Which of 9 crystals of space group Immm has a maximum zone-centre phonon frequency without LO shift of 1035.66 cm⁻¹, within 20.00 cm⁻¹? The maximum zone-centre phonon frequency without LO shift is calculated for one candidate at a time with rigid-ion Morse in LAMMPS.

The bulk modulus of each candidate is known from earlier calculations and is listed below.

| candidate | bulk modulus (GPa) |
|---|---|
| Mg4ZnO5 | 172.2 |
| BaSr4O5 | 70.7 |
| Si3GeO8 | 294.6 |
| Zr3GeO8 | 260.5 |
| SiSn3O8 | 226.1 |
| Ca2ZnO3 | 128.2 |
| TiSi2GeO8 | 280.5 |
| SrCa2O3 | 77.3 |
| SrZn2O3 | 124.7 |

In earlier results for crystals of space group Immm, those with a higher bulk modulus have mostly shown a higher maximum zone-centre phonon frequency without LO shift. The search makes use of this.

Ca2ZnO3 is taken first. Its maximum zone-centre phonon frequency without LO shift is 556.33 cm⁻¹.

With the result below the target, TiSi2GeO8 follows, having a bulk modulus of 280.5 GPa, which is higher. Its result is 987.66 cm⁻¹.

The value lies below the target, so Si3GeO8, whose bulk modulus of 294.6 GPa is higher, is calculated next, giving 1035.44 cm⁻¹.

That result is within the tolerance, and this crystal is therefore the one sought.